A maximum zone-centre phonon frequency without LO shift of 1182.70 cm⁻¹, within 10.00 cm⁻¹, was sought among 10 crystals that contain silver by calculating one candidate at a time with MACE-MPA-0 in MACE. For each candidate, the volume per atom is known from previous calculations and is shown in the table below.

| candidate | structure | volume per atom (Å³) |
|---|---|---|
| NiCuAg4Ge2 | Pmm2 | 16.10 |
| LaZnAgAs2 | P3m1 | 23.01 |
| AgAuSb3 | C2 | 25.58 |
| CaAg4Sb2 | R-3m | 22.81 |
| In2AgAu2 | P-3m1 | 22.07 |
| FeAg3 | Fm-3m | 16.85 |
| LiAgBi2O6 | R3 | 13.57 |
| TiAl2Ag | P4/mmm | 15.92 |
| AgP2HO6 | R32 | 8.37 |
| Co2AgSn | Pmm2 | 15.05 |

Earlier results for crystals that contain silver show that those with a larger volume per atom mostly have a lower maximum zone-centre phonon frequency without LO shift. This relation was used to guide the choice of candidates.

The calculation for LiAgBi2O6, taken first, gave 476.36 cm⁻¹.

This result is too low, so a candidate with a smaller volume per atom was taken next: AgP2HO6, with a volume per atom of 8.37 Å³. It gave 1187.09 cm⁻¹.

This crystal is thus the one that was looked for, and no further candidates were calculated.